Here's a search for the share of In replaced by Ga at which In4SbP3 (P-43m) has a mean nearest-neighbour distance of 2.4632 Å (tolerance 0.0090 Å). All runs are PBEsol+D3(BJ)-ATM, done in the unnamed plane-wave code. Only 0, 25, 50, 75 and 100 % are available as settings for the runs, so intermediate values can't be checked directly.

Starting at 50 %, the result is 2.4436 Å. The value is below the target, but a single run doesn't show the direction. A second run at 25 % gives 2.4676 Å. Good enough, as it's inside the tolerance, and the search ends there.